Which strain along [001] under uniaxial stress brings the mean nearest-neighbour distance of BaSrTi2O6 (Fm-3m) to 2.146 Å, within 0.001 Å? Rigid-ion Morse calculations in LAMMPS give the answer. Runs are possible only at -3, -2, -1 and 0 %.

The search starts at −1 %, which gives 2.140 Å. The value so far is too low. Since stretching a crystal usually moves its atoms apart, the next run uses 0 %, which gives 2.146 Å. With this result inside the tolerance, the search is complete.